### Strain along [0001] under uniaxial stress required for a target transverse strain in Al4C3 (R-3m)

Goal: a transverse strain of 0.25 % for Al4C3 (R-3m), within 0.02 %, set by strain along [0001] under uniaxial stress. All runs are PBE calculations in ABINIT. Permitted settings for the runs are -2, -1, +1 and +2 %. Intermediate values are not available.

Starting at −1 % gives 0.13 %.

The current value is too low, and a crystal that is stretched in one direction usually shrinks across it. The search therefore moves to −2 %. The result there is 0.26 %.

The target is met within the tolerance, which ends the search.